**What strain along [001] under uniaxial stress gives FeSn2 (I4/mcm) the transverse strain we want?**

The aim is to find the strain along [001] under uniaxial stress that gives FeSn2 (I4/mcm) a transverse strain of 0.78 %, within 0.07 %. This is worked out with a series of calculations using SevenNet-0 in SevenNet. Results can be obtained for -2, -1, +1 and +2 % and nothing in between.

The search opens at +1 %, with a result of -0.35 %. The value so far is too low. Since a crystal that is stretched in one direction usually shrinks across it, the next setting to try is -2 %, which gives 0.76 %. This meets the target of 0.78 % within the tolerance, so no further runs are needed. In all, the search took two runs.